### A target minimum direct gap among crystals of three elements

We calculate the minimum direct gap of 11 crystals of three elements one by one with HSE06@PBE in GPAW 26.7.0 until one reaches 2.24 eV within 0.20 eV. We use crystal structures that were relaxed beforehand with r2SCAN. The table below lists the known mean atomic mass of every candidate.

| candidate | structure | mean atomic mass (u) |
|---|---|---|
| CaLiN | Pnma | 20 |
| HfSi3S8 | C2/m | 43 |
| CaCO3 | R-3c | 20 |
| Hf3SnO8 | Pm-3m | 65 |
| NaBiO3 | R-3c | 56 |
| MgSiN2 | I-42d | 20 |
| ZnIn2Se4 | I-42m | 87 |
| Ge4Te3Se | C2/m | 94 |
| Y4SiO8 | C2/m | 39 |
| NaAgO | I4/mmm | 49 |
| Mg3ZnS4 | C2/m | 33 |

The choice follows a trend from earlier results for crystals of three elements: where the mean atomic mass is higher, the minimum direct gap is mostly smaller.

We calculate CaCO3 first and obtain 7.40 eV. This is too high, so we turn to a crystal with a higher mean atomic mass: ZnIn2Se4, with 87 u, which gives 1.68 eV. The result is too low. A lower mean atomic mass points to Hf3SnO8, with 65 u, and the calculation gives 2.18 eV. With this value within the tolerance, the search has found its crystal after three runs.